At which strain along a shortest lattice vector under uniaxial stress does the electron affinity of GaIn2Se2S (single layer) reach 4.176 eV, to within 0.005 eV? We answer this with PBEsol calculations in GPAW with local orbitals. The set of possible settings is limited to -1.5, -0.75, 0 and +0.75 %.

At 0 %, the first result is 4.244 eV. The value is above the target. Since one run gives no direction, we try +0.75 % next, which gives 4.279 eV. A straight line through the two latest results hits the target at about −1.46 %. The closest setting is −1.5 %, with a result of 4.177 eV. That is within the tolerance, which ends the search after three runs.